### Searching over the biaxial strain in the (001) plane for a target density in ZrHfPb2O6 (Pmm2)

We wish to determine the biaxial strain in the (001) plane that brings the density of ZrHfPb2O6 (Pmm2) to 9.01 g/cm³, to within 0.02 g/cm³. The calculations are made in VASP with PBEsol. In the present case, a calculation can be run at -2, -1, 0, +1 and +2 % only.

A first calculation is made at 0 %. The result is 9.11 g/cm³.

Our result is too high, and we use what is known to decide the next step. As stretching a crystal usually lowers its density, the appropriate setting is +1 %. With it we obtain 9.01 g/cm³.

This lies within the tolerance, and we stop the search at this point.